# Searching among films with (110) faces for a target electron affinity

Using PW91 in VASP, we calculate the electron affinity of 12 films with (110) faces one by one until a value of 4.30 eV, within 0.07 eV, is found. The geometries were taken from a preceding relaxation with PBEsol. Values of the band gap are already available for all candidates from earlier calculations and are summarized in the following table.

| candidate | crystal structure | film | band gap (eV) |
|---|---|---|---|
| Sc2Al5N7(110) | – | 11 Å, Sc at the surface | 1.563 |
| Al5Ga2N7(110) | – | 11 Å, Ga at the surface | 2.447 |
| ZnCdTe2(110) | I-42d | 11.1 Å | 1.521 |
| Si3GeC2(110) | C222_1 | 9.1 Å | 0.441 |
| SiGe(110) | zinc blende | 3.9 Å, H-capped | 2.174 |
| Al5B2N7(110) | – | 11 Å, B at the surface | 1.301 |
| InAlN2(110) | I-42d | 6.6 Å | 1.011 |
| ZrSiO4(110) | F-43m | 11.7 Å | 1.049 |
| HfSiO4(110) | I4_1/amd | 9.3 Å | 4.527 |
| ZnTe(110) | zinc blende | 6.4 Å | 1.488 |
| CuBr(110) | zinc blende | 15.8 Å | 0.942 |
| MgS(110) | rock salt | 5.5 Å | 0.799 |

Earlier results for films with (110) faces show that those with a larger band gap mostly have a smaller electron affinity. This tendency guides the choice among the candidates.

Starting with ZnCdTe2(110), we obtain an electron affinity of 3.71 eV. Because this is too low, the search moves to CuBr(110), a crystal with a smaller band gap of 0.942 eV. Its result is 4.20 eV. A linear estimate from the last two results places the target near a band gap of 0.824 eV. The closest remaining candidate is MgS(110) (0.799 eV), which yields 3.93 eV. Contrary to the rule of thumb, MgS(110) takes the result further from the target. The band gap evidently does not decide alone, and we continue. With the result below the target, we continue with Si3GeC2(110), whose band gap is smaller at 0.441 eV. It gives 4.26 eV. This crystal is therefore the one that was sought, and the search ends after four runs.